# Search among crystals that contain oxygen for a given mean nearest-neighbour distance

Target: a mean nearest-neighbour distance of 1.92 Å, within 0.03 Å, among 11 crystals that contain oxygen. Each candidate is calculated in turn with MACE-MPA-0 in MACE 0.3.16. The mean atomic mass of each candidate is already known and is listed below.

| candidate | mean atomic mass (u) |
|---|---|
| SnSO (Imma) | 55.59 |
| ScBi3Se2O4 (Amm2) | 89.38 |
| MgPbO3 (R3c) | 55.90 |
| SiSn3O8 (C2) | 42.68 |
| HfSi2GeO8 (C222) | 36.27 |
| YTlO3 (R32) | 68.26 |
| SrNbO3 (cubic perovskite) | 45.70 |
| BaLi2MgAs2O8 (P-3) | 32.38 |
| TiSnO4 (P2_1/c) | 38.43 |
| Mg2SiH2O5 (Imm2) | 15.87 |
| CO2 (I-42d) | 14.67 |

Among crystals that contain oxygen, a higher mean atomic mass has mostly gone with a larger mean nearest-neighbour distance in earlier results. The choice is guided by this.

The first candidate is YTlO3, with a mean nearest-neighbour distance of 2.25 Å. To bring the result down, SrNbO3 is calculated next, with a lower mean atomic mass of 45.70 u. It gives 2.21 Å. The result is too high, so a crystal with a lower mean atomic mass is taken next: BaLi2MgAs2O8, with 32.38 u. It gives 1.87 Å. A straight line through the last two points meets the target at a mean atomic mass of about 34.34 u. HfSi2GeO8 is taken as nearest, at 36.27 u, and gives 1.83 Å. The rule of thumb fails for HfSi2GeO8: its result lies further from the target. The mean atomic mass therefore does not decide alone. More candidates follow. To bring the result up, SiSn3O8 is calculated next, with a higher mean atomic mass of 42.68 u. It gives 1.91 Å. This crystal matches the target, so the search is stopped. Total: five runs.